## Dependence of the density of Zn3CdSe2S2 (P3m1) on strain along [1-100] under uniaxial stress

This search addresses the strain along [1-100] under uniaxial stress at which Zn3CdSe2S2 (P3m1) attains a density of 4.78 g/cm³ (tolerance 0.01 g/cm³), using VASP at the PBE level. The accessible settings were limited to -2.4, -1.2, 0, +1.2 and +2.4 %, and no intermediate values were considered.

An initial run at +1.2 % yields 4.71 g/cm³. The value obtained so far was too low. Since stretching a crystal usually lowers its density, the search was moved to −1.2 %, where 4.75 g/cm³ was obtained. Linear estimation based on the last two runs gives a setting of about −3.0 %. The run at −2.4 %, the closest available, results in 4.78 g/cm³. This result is within the tolerance, so the search was concluded.